The aim is to identify, from 9 crystals of two elements, a crystal whose density equals 5.54 g/cm³ with a tolerance of 0.20 g/cm³. Candidates are calculated one after another with BLYP+D3(BJ) in GPAW.

For each candidate, the mean atomic mass is available in advance and is shown below.

<table>
<tr><th>candidate</th><th>structure</th><th>mean atomic mass (u)</th></tr>
<tr><td>MgO</td><td>rock salt</td><td>20.15</td></tr>
<tr><td>YSb</td><td>rock salt</td><td>105.33</td></tr>
<tr><td>GaP</td><td>wurtzite</td><td>50.35</td></tr>
<tr><td>TaS2</td><td>CdI2 type</td><td>81.69</td></tr>
<tr><td>MnS</td><td>rock salt</td><td>43.50</td></tr>
<tr><td>CdSe</td><td>wurtzite</td><td>95.69</td></tr>
<tr><td>HfC</td><td>rock salt</td><td>95.25</td></tr>
<tr><td>MgSi</td><td>P4/mmm</td><td>26.20</td></tr>
<tr><td>HfTe2</td><td>CdI2 type</td><td>144.56</td></tr>
</table>

In the case of crystals of two elements, earlier work shows that a higher mean atomic mass is largely associated with a higher density, and the search is steered accordingly.

1. YSb is calculated first and gives 6.15 g/cm³.
2. As this exceeds the target, a crystal with a lower mean atomic mass is chosen next: CdSe, with 95.69 u, which gives 5.57 g/cm³.

The result agrees with 5.54 g/cm³ within the tolerance, so this crystal is the one sought.